We want the basal-plane Drude plasma energy of RhO2 (rutile) to come to 3.971 eV, give or take 0.005 eV, and we look for the pressure that does this. Each run is an r2SCAN calculation in the unnamed code. We can only run the calculation at the following settings: 0, 1.5, 3 and 6 GPa.

We start at 3 GPa and obtain 3.929 eV. That is too low, and from a single run we cannot tell which way to go. A second run at 6 GPa gives 3.974 eV. That is within the tolerance, and the search ends here.